Selection among crystals of space group I4/mmm by basal-plane Drude plasma energy

The target is a basal-plane Drude plasma energy of 5.90 eV, with a tolerance of 0.20 eV, and the candidates are 13 crystals of space group I4/mmm. Their basal-plane Drude plasma energy is calculated individually with PBEsol in VASP 6.6.1.

For each candidate, the table below gives the Fermi velocity obtained in previous calculations.

| candidate | mean Fermi velocity (×10⁵ m/s) |
|---|---|
| NiAg2 | 4.64 |
| CuPd2 | 3.11 |
| Pd3Pt | 2.69 |
| Zr3Sn | 3.23 |
| Al3Ni | 6.82 |
| Ti2InCu | 3.39 |
| AuPt2 | 3.62 |
| TiGa3 | 5.50 |
| NbRe2 | 6.32 |
| Cu3Ag | 11.01 |
| AgAu3 | 12.24 |
| VSi2 | 5.04 |
| Si3Sn | 13.44 |

The selection relies on a trend found earlier for crystals of space group I4/mmm: a higher Fermi velocity mostly accompanies a higher basal-plane Drude plasma energy.

Starting with Cu3Ag, one obtains 8.72 eV.

This is too high, so a crystal with a lower Fermi velocity is taken next: Al3Ni, with a Fermi velocity of 6.82 ×10⁵ m/s. It gives 7.40 eV.

The value lies above the target. Choosing a lower Fermi velocity, the next candidate is NiAg2 at 4.64 ×10⁵ m/s, giving 5.79 eV.

With this result the search among the crystals is complete, after three runs.